Finding the biaxial strain in the (001) plane that gives AgW3 (P2/m) a chosen density

The question now is at which biaxial strain in the (001) plane the density of AgW3 (P2/m) reaches 16.258 g/cm³, to within 0.010 g/cm³. I answer it with EAM calculations in LAMMPS. Keep in mind that the only settings I am able to compute are -0.5, 0, +0.5 and +1 %.

The first run, at 0 %, gives 16.362 g/cm³.
So far the result is too high, and I know that stretching a crystal usually lowers its density. That points me to +0.5 %. It gives 16.265 g/cm³.
That meets the target 16.258 g/cm³ within the tolerance, and I stop.